### Finding the share of S replaced by Te at which Cd6SeS5 (Cm) reaches a target maximum zone-centre vibration frequency

The question addressed here is the share of S replaced by Te needed for the maximum zone-centre vibration frequency of Cd6SeS5 (Cm) to reach 342.63 cm⁻¹ within 4.00 cm⁻¹. It is answered by Stillinger-Weber calculations run in LAMMPS 22 Jul 2025. Calculations are available only at 40, 60, 80 and 100 %.

Beginning at 100 %, the calculation returns 229.59 cm⁻¹. A value that is too low at the extreme setting of the range leaves only one direction open. The search continued with 80 % and obtained 344.21 cm⁻¹. This satisfies the tolerance around the target 342.63 cm⁻¹, and the search concludes after two runs. The runs, interpolated, suggest that exactly 342.63 cm⁻¹ corresponds to about 80.3 %.